Which pressure brings the isotopically pure lattice thermal conductivity at 300 K of MgBe2N2 (P-3m1) to 41.6 W/(m K)? We accept anything within 0.4 W/(m K). To find out, we run PET-MAD-S 1.6 in UPET. Nothing between the listed points is computed. The available settings are 0, 1.5, 3 and 4.5 GPa.

First try: 0 GPa. That gives 38.9 W/(m K). At the extreme setting used first, the computed value is too low. The remaining settings lie on a single side, and 3 GPa is taken next. It gives 44.2 W/(m K). The last two runs define a straight line. That line reaches the target around 1.5 GPa. So we go to 1.5 GPa, which gives 41.5 W/(m K). That is close enough to the target. The search took three runs.